### Screening crystals that contain boron by band gap

The question: which of 9 crystals that contain boron has a band gap of 1.259 eV, within 0.100 eV? We calculate the band gap with HSE03 in VASP, one candidate at a time. Before these calculations, the crystal structures were relaxed with a different method, PBE. We start from the known mean atomic mass of each candidate:

<table>
<tr><th>candidate</th><th>mean atomic mass (u)</th></tr>
<tr><td>AlBN2 (R3m)</td><td>16.5</td></tr>
<tr><td>NaLiB2O4 (C2)</td><td>14.4</td></tr>
<tr><td>Li2AlBS4 (I-4)</td><td>22.5</td></tr>
<tr><td>B2AsN (P-4m2)</td><td>27.6</td></tr>
<tr><td>BAs (zinc blende)</td><td>42.9</td></tr>
<tr><td>AlBAs2 (P3m1)</td><td>46.9</td></tr>
<tr><td>AlB3Sb2P2 (Amm2)</td><td>45.6</td></tr>
<tr><td>B2PN (P-4m2)</td><td>16.7</td></tr>
<tr><td>Al3GaB2As4P2 (Cm)</td><td>44.5</td></tr>
</table>

Earlier results for crystals that contain boron show that those with a higher mean atomic mass mostly have a smaller band gap. We use this to guide the choice.

First up is Li2AlBS4, with a band gap of 3.887 eV.

Above the target, so we choose BAs, whose mean atomic mass of 42.9 u is higher, and obtain 1.709 eV.

A linear estimate from the last two results points to a mean atomic mass of roughly 47.1 u. The closest remaining candidate is AlBAs2, at 46.9 u, which gives 0.723 eV.

Drawing a straight line through the two latest results, we expect the target near a mean atomic mass of 44.7 u. We take Al3GaB2As4P2 (44.5 u) and get 0.835 eV.

Let's close this search. Our rule and the runs so far tell us the right crystal should sit between 42.9 u and 44.5 u in mean atomic mass. There is no remaining candidate in that interval. Of everything we computed, Al3GaB2As4P2 came closest, with 0.835 eV.